The task here is to find, among 13 crystals of space group P2/m that contain oxygen, a crystal whose volume per atom is 9.540 Å³ within 0.300 Å³. Each candidate is calculated in turn with PBE in CP2K. The mean atomic mass of each candidate is already known and is listed in the table below.

```
candidate	mean atomic mass (u)
Y4PClO4	48.6
InCu7O4	52.0
V2PNO	32.6
HfSi3O8	32.6
ZnCoPt2O4	72.3
Y4AsClO4	53.0
HfGeSn2O8	51.4
Y4SbClO4	57.7
AlGaCu2O4	36.0
ScAlCu2O4	32.9
SiGe3O8	31.2
WMoSO9	38.0
Zr2HfGeO8	46.8
```

To guide the choice, we rely on earlier results for crystals of space group P2/m that contain oxygen: in these, a higher mean atomic mass is mostly found together with a larger volume per atom. Our first calculation is for AlGaCu2O4, and the result is 10.922 Å³. This is too high, so the next candidate should have a lower mean atomic mass. We take V2PNO, with a mean atomic mass of 32.6 u, and obtain 14.946 Å³. For V2PNO the value has moved the wrong way, although the mean atomic mass suggested otherwise. This is a reminder that the mean atomic mass is only a rough guide, and the search continues. To bring the value down, the next candidate is SiGe3O8, with a lower mean atomic mass, namely 31.2 u. Its result is 9.407 Å³. Since the result falls within the tolerance, the search ends with this crystal.